The task is to find the biaxial strain in its plane at which the work function of VFeBr6 (single layer) reaches 5.757 eV, within 0.006 eV. Each run is a PBEsol calculation in Quantum ESPRESSO. The set of permitted settings is limited to -1.6, 0, +0.8 and +1.6 %.

A first calculation at 0 % gives 5.699 eV. With one result too low and no direction known, the next run goes to −1.6 %. It gives 5.641 eV. A straight line through the last two runs reaches the target at about +1.60 %. The nearest available setting is +1.6 %, which gives 5.756 eV. This is within the tolerance of the target, and the search ends after three runs.